To find the pressure at which TiTaCuRu (F-43m) has a mean nearest-neighbour distance of 2.6813 Å within 0.0010 Å, runs at several settings are calculated with MACE-MPA-0 in MACE. Calculations are available only at 0, 2, 4 and 6 GPa.

At 0 GPa, the first calculation gives 2.7002 Å. So far the value is too high. It is known that pressure usually brings the atoms closer together, and this points to 2 GPa as the next setting. The calculation there gives 2.6907 Å. By a linear estimate from the last two runs, the target lies at about 4.0 GPa. The closest setting that can be used is 4 GPa, and it gives 2.6819 Å. Since the value is now within the tolerance, no further runs are needed. The search took three runs in all.